For TiPbN2 (R-3m), the pressure is sought at which the lattice parameter c comes to 17.8337 Å, with a tolerance of 0.0100 Å. Each run is a PBE calculation in VASP. Calculations are available only at 0, 2, 4, 6 and 8 GPa.

At 2 GPa, the starting point, the value is 17.9052 Å. So far the value is too high. It is known that pressure usually shortens the lattice parameters. The next run accordingly used 4 GPa and obtained 17.8375 Å. The value falls within the tolerance, which ends the search after two runs.